At which share of Te replaced by Se does the density of Bi2Te3 (R-3m) come to 7.495 g/cm³, within 0.001 g/cm³? This is found out here by a series of calculations with r2SCAN+D3(BJ), carried out in the unnamed plane-wave code. Runs are restricted to a fixed set of settings, namely 0, 33.3, 66.7, 83.3 and 100 %.

The search is started at 83.3 %, where 7.498 g/cm³ is obtained. Here the result lies too high. To find out which way to go, a second run is needed, and it is made at 33.3 %. A value of 7.529 g/cm³ is obtained. The last step went in the wrong direction, so the next run is made on the other side, at 100 %. It gives 7.495 g/cm³. The required accuracy has been reached, and the search is finished with three runs.

The table below summarises the runs described above, listed in the order in which they were performed.

```
share replaced (%),density (g/cm³)
83.3,7.498
33.3,7.529
100,7.495
```